## Matching a set mean nearest-neighbour distance within crystals of space group P6_3mc

Which of the 10 crystals of space group P6_3mc reaches a mean nearest-neighbour distance of 2.06 Å, within 0.04 Å, follows from calculations with PBEsol in VASP, run for one candidate at a time. Below, the table shows the mean atomic mass of each candidate, available beforehand.

```
candidate	mean atomic mass (u)
BaNiO3	49
CdPbSe2	119
SiCO4	17
Mg2Pd3O8	38
CeAgSn	122
TiCrAlC	35
TiSi2C3	23
LiFeN	26
ZrSiO4	31
Hg3AsSe4I	124
```

The search relies on a trend from earlier results for crystals of space group P6_3mc: where the mean atomic mass is higher, the mean nearest-neighbour distance is mostly larger as well. CeAgSn comes first and gives 2.91 Å. The value is too high, so Mg2Pd3O8, with a lower mean atomic mass of 38 u, comes next and gives 1.98 Å. The last two results, joined by a straight line, point to a mean atomic mass of about 45 u. BaNiO3 (49 u) lies nearest and gives 2.06 Å. With this match, the search concludes after three runs.